Screening crystals of two elements for a target effective hole mass

The target is an effective hole mass of 0.636 mₑ, within 0.030 mₑ, among 12 crystals of two elements. The effective hole mass is obtained for one candidate at a time from LDA calculations in GPAW. Prior to these calculations, all structures were relaxed with PBE+D3(BJ).

The table below gives, for each candidate, the minimum direct gap from earlier calculations.

| candidate | minimum direct gap (eV) |
|---|---|
| BiI3 (P-31m) | 2.06 |
| BiBr3 (P-31m) | 2.41 |
| WS2 (P6_3/mmc) | 1.84 |
| GaSe (P6_3/mmc) | 0.63 |
| WSe2 (P6_3/mmc) | 1.55 |
| CdCl2 (Ibam) | 2.79 |
| Sb2Te3 (Pnma) | 0.37 |
| PbI2 (CdI2 type) | 2.00 |
| HfS3 (P2_1/m) | 0.98 |
| HgTe (P3_221) | 0.56 |
| SiS2 (P2_1/c) | 2.92 |
| As2S3 (P-1) | 1.67 |

For crystals of two elements, earlier results indicate that the effective hole mass is mostly larger where the minimum direct gap is larger. The choice of the next candidate follows this.

The search begins with WSe2, which gives 0.834 mₑ. As the value exceeds the target, the next candidate is chosen with a smaller minimum direct gap. This is HfS3 (0.98 eV), which yields 0.656 mₑ. This crystal is therefore the one sought, and the search ends.